Here I try to find, out of 13 crystals that contain boron, one whose minimum direct gap is 8.9 eV within 0.2 eV. Each candidate is calculated separately with RPBE in GPAW. The geometries used here had been relaxed with PBE in advance. I already have the mean atomic mass for every candidate, as listed here.

\begin{tabular}{lr}
\hline
candidate & mean atomic mass (u) \\
\hline
BC2N (P222\_1) & 12.21 \\
ScGa2BP4 (Pm) & 39.89 \\
AlGaB2N4 (P3m1) & 21.79 \\
BN (zinc blende) & 12.41 \\
Al5BN6 (P3m1) & 19.15 \\
Y2Al3BN6 (P3m1) & 29.47 \\
AlBP2 (R3m) & 24.93 \\
Al2GaBN4 (Pm) & 23.82 \\
AlB5N6 (P31m) & 13.76 \\
BPC2 (P222\_1) & 16.45 \\
Ga3In4BN8 (Pm) & 49.46 \\
Al3Ga2BN6 (P3m1) & 26.27 \\
GaIn2BN4 (Pm) & 45.78 \\
\hline
\end{tabular}

I chose candidates with this in mind: among crystals that contain boron, earlier results show that the minimum direct gap is mostly smaller where the mean atomic mass is higher.

My first calculation is for Ga3In4BN8 and gives 0.4 eV. Too low, so next comes BN with a lower mean atomic mass of 12.41 u, giving 8.8 eV. So this crystal is the one I was looking for, found after two runs.